## The pressure at which GaInCu2O4 (P-3m1) reaches a given minimum direct gap

At what pressure does the minimum direct gap of GaInCu2O4 (P-3m1) come to 3.11 eV, within 0.01 eV? This is answered by calculations with HSE06, carried out in VASP 6.6.1. Before these calculations, all structures were relaxed with a different method, PBEsol. Calculations exist at 0, 3, 6, 9 and 12 GPa. Settings in between were not run.

The first setting tried is 9 GPa, and the result is 3.26 eV.

Too high so far. A second point is needed to find the direction, and the run at 3 GPa gives 3.11 eV.

This meets the target of 3.11 eV within the tolerance. The search took two runs in total.